The aim is to find the pressure giving Se (P3_221) a density of 5.498 g/cm³, accurate to 0.070 g/cm³. Each run is an r2SCAN+D3(BJ) calculation in VASP. Any answer must be taken from the settings that can actually be run, which are 0, 2, 4 and 6 GPa.

The first run, at 0 GPa, gives 4.856 g/cm³. As pressure raises the density, and the result so far is too low, 4 GPa is tried next. It yields 5.707 g/cm³. Since the results at 0 GPa and 4 GPa bracket the target, we try 2 GPa, which lies between them, and get 5.370 g/cm³. None of the available settings is within the tolerance. The target, 5.498 g/cm³, falls between the results for 2 GPa and 4 GPa, and these two are neighbours. Of the two, 2 GPa is closer, with 5.370 g/cm³. Drawing a straight line between the two results gives about 2.8 GPa for the target.